## Which of the films that contain oxygen has the wanted electron affinity

Among 9 films that contain oxygen, we looked for one with an electron affinity of 2.7 eV, within 0.1 eV. The electron affinity was calculated with LDA in VASP, candidate by candidate. A prior relaxation with r2SCAN supplied the crystal structures. Earlier work had computed the band gap for all candidates. The values follow.

| candidate | crystal structure | film | band gap (eV) |
|---|---|---|---|
| BaMgC2O6(11-20) | R-3m | 10.1 Å | 3.73 |
| NbBiO4(110) | Cmc2_1 | 3.8 Å | 2.87 |
| TaAlO4(110) | I4_1md | 9.2 Å | 2.90 |
| ThGeO4(001) | I4_1/a | 11.5 Å | 3.77 |
| BiPO4(001) | Cmcm | 14.4 Å | 3.73 |
| Ge2SnO6(001) | C2/c | 7.9 Å | 1.00 |
| Sr2TiSnO6(100) | I4/m | 11.2 Å | 2.67 |
| YClO(100) | P4/nmm | 3.9 Å | 4.85 |
| TiO2(010) | Pbca | 13.8 Å | 2.18 |

The choice followed earlier results for films that contain oxygen. In these, the electron affinity was mostly smaller where the band gap was larger.

The first candidate was BaMgC2O6(11-20). Its electron affinity came out as 3.1 eV. The result was above the target. We chose ThGeO4(001), whose band gap was larger at 3.77 eV. It gave 3.3 eV. ThGeO4(001) moved the result away from the target, contrary to the rule. Other things besides band gap mattered. The search went on. Being too high, the result points towards a larger band gap, so YClO(100) is tried next. Its band gap is 4.85 eV, and it yields 2.7 eV. This was the crystal we were looking for. The search stopped.